The task: find the biaxial strain in the (100) plane that gives BaCu2O2 (I4_1/amd) a minimum direct gap of 1.428 eV, within 0.020 eV. We calculate with r2SCAN in VASP 6.6.1. We can run the calculation only at -4.5, -3, -1.5 and 0 %.

Run one uses -4.5 % and yields 1.302 eV. With the first run placed at the extreme end of the range and its result too low, the search could only move in one direction. -1.5 % was therefore tried next, giving 1.534 eV.

Fit a straight line to the last two points. It predicts the target at about -2.9 %. At -3 %, the nearest setting, we obtain 1.416 eV. This is close enough. We end the search here.

Here are all the runs in order.

```
strain (%)	minimum direct gap (eV)
-4.5	1.302
-1.5	1.534
-3	1.416
```